**Finding the strain along [0001] under uniaxial stress at which WMoN2 (P-3m1) reaches a chosen mean nearest-neighbour distance**

For WMoN2 (P-3m1), the question is what strain along [0001] under uniaxial stress gives a mean nearest-neighbour distance of 2.170 Å, within 0.001 Å. Runs at different settings were calculated in VASP 6.6.1 with PBE. No settings other than -3.6, -2.4, -1.2 and 0 % can be used in the calculations.

Starting at 0 %, the calculated value is 2.185 Å. Because stretching a crystal usually moves its atoms apart, and the value at this point is too high, it makes sense to move to -1.2 %. This run gave 2.178 Å.

From the last two runs, a straight line would reach the target near -2.6 %. Since the nearest available setting is -2.4 %, the next run uses it and gives 2.172 Å. The last step went the right way but not far enough, so the next run goes further, to -3.6 %. This gives 2.166 Å. The target of 2.170 Å lies between the results for -3.6 % and -2.4 %, which are neighbouring settings, but neither result is within the tolerance. The closest is -2.4 %, with 2.172 Å. A straight line between the two results reaches the target at about -2.8 %.